Which of the crystals that contain oxygen has the required mean nearest-neighbour distance

Problem: find one of 9 crystals that contain oxygen with a mean nearest-neighbour distance of 1.891 Å, allowing 0.020 Å. Calculations use SevenNet-l3i5 in SevenNet, one candidate at a time.

Known values of the mean atomic mass for the candidates are as follows.

| candidate | mean atomic mass (u) |
|---|---|
| Si2CSO (Cc) | 23 |
| Ga2InBiO6 (R3) | 56 |
| CuO (zinc blende) | 40 |
| PbSb2O6 (P-31m) | 61 |
| La3ZrO (Pm-3m) | 105 |
| HfTi2TaO8 (Pmmm) | 49 |
| Ba2MnCdO4 (P4/mmm) | 63 |
| Pr2O3 (P-3m1) | 66 |
| La2VRuO6 (P4/mmm) | 53 |

For crystals that contain oxygen, earlier results indicate that the mean nearest-neighbour distance is mostly larger where the mean atomic mass is higher. The choice of candidates follows this trend.

The first run concerns La3ZrO and gives 2.752 Å.

The value exceeds the target, so the choice moves to a lower mean atomic mass. Si2CSO (23 u) gives 1.799 Å.

Drawing a straight line through the last two points gives a target mean atomic mass of about 31 u. The candidate closest to this is CuO, with 40 u. It yields 1.965 Å.

After three runs, the interval for mean atomic mass has narrowed to 23 u to 40 u. This follows from the results and from the rule used to choose each candidate. Since no untried candidate lies in the interval, no further run is made. The closest value found was 1.965 Å, obtained for CuO.